# A search over the shear strain between [110] and [001] for a wanted maximum zone-centre phonon frequency without LO shift of Al2CoRu (P4/mmm)

We look for the shear strain between [110] and [001] that brings the maximum zone-centre phonon frequency without LO shift of Al2CoRu (P4/mmm) to 397.94 cm⁻¹ within 0.60 cm⁻¹, calculating with r2SCAN in VASP. Calculations are available only at the following settings: 0, +2.25, +4.5 and +6.75 %.

The first run, at 0 %, gives 393.04 cm⁻¹. The starting setting was the most extreme one available, and the value it produced was too low. It follows that the answer must lie among the settings on one side only. The next step therefore takes +4.5 %, with the result 398.32 cm⁻¹. The deviation from the target is now within the tolerance. The search therefore ends after two runs.